Among 13 crystals that contain germanium, a crystal with a formation energy within 0.100 eV/atom of −1.943 eV/atom is sought. Each candidate is calculated in turn with MACE-MPA-0, using MACE. The table below lists the volume per atom of each candidate from earlier calculations.

\begin{tabular}{lr}
\hline
candidate & volume per atom (Å³) \\
\hline
SiGe5N8 (Pm) & 12.301 \\
Pt8Si7Ge (Cm) & 15.381 \\
Ga4GeO8 (C2/m) & 11.304 \\
Ge3Pb (P-6m2) & 27.767 \\
HfGeO4 (Cmmm) & 11.195 \\
Ca3GeS (Pm-3m) & 28.534 \\
LuTaGe2O6 (Fm-3m) & 14.034 \\
BaAlGe (P-6m2) & 28.488 \\
SiGe4SnN8 (Pm) & 13.028 \\
SiGe2P4 (P2\_1/m) & 22.579 \\
Ge3SnTe4 (Cmmm) & 28.418 \\
Ti3GeO8 (Immm) & 10.446 \\
TaWSi2Ge2 (Amm2) & 14.723 \\
\hline
\end{tabular}

Since earlier results for crystals that contain germanium mostly pair a larger volume per atom with a higher formation energy, the candidates are chosen accordingly.

Starting with BaAlGe, the result is −0.479 eV/atom. This lies above the target. With its smaller volume per atom of 15.381 Å³, Pt8Si7Ge is calculated next and gives −0.663 eV/atom. Above the target, the search moves to a smaller volume per atom and takes Ti3GeO8 (10.446 Å³). This gives −2.823 eV/atom. A linear estimate from the last two results places the target near a volume per atom of 12.457 Å³. The closest remaining candidate is SiGe5N8, at 12.301 Å³, with −0.281 eV/atom. From a straight line through the two latest results, the target corresponds to a volume per atom of roughly 11.088 Å³. Among the remaining crystals, HfGeO4 (11.195 Å³) is closest. Its result is −2.676 eV/atom. A straight line through the last two results puts the target at a volume per atom of about 11.533 Å³. Of the remaining candidates, Ga4GeO8 comes nearest (11.304 Å³) and gives −1.967 eV/atom. The crystal matches the target value −1.943 eV/atom within the tolerance, which ends the search.